For 11 crystals that contain copper, the minimum direct gap is computed candidate by candidate with PBEsol+U in VASP 6.6.1 until one reaches 1.230 eV within 0.070 eV. For each candidate, the volume per atom is available from earlier calculations and is given in the table below.

| candidate | volume per atom (Å³) |
|---|---|
| VCu3Te4 (P-43m) | 25.0 |
| Cu2ZnSnSe4 (I-4) | 22.5 |
| InCuO2 (P6_3/mmc) | 13.6 |
| AlGaCu2O4 (C2/m) | 10.4 |
| NaCuO2 (C2/m) | 11.2 |
| VCu3Se4 (P-43m) | 21.5 |
| ScAlCu2O4 (C2/m) | 11.2 |
| YCuO2 (P6_3/mmc) | 15.0 |
| CdCu2SnO4 (C2/m) | 13.8 |
| CuCl (wurtzite) | 18.6 |
| AlGaCu2Se4 (I-4) | 21.4 |

Candidates are ordered using a trend found earlier for crystals that contain copper, in which a larger volume per atom mostly goes with a smaller minimum direct gap. Initial candidate: CdCu2SnO4, with 0.902 eV. The value falls short of the target. NaCuO2, whose volume per atom is smaller at 11.2 Å³, is calculated next. It gives 1.214 eV. With this result, the crystal matching the target of 1.230 eV is found.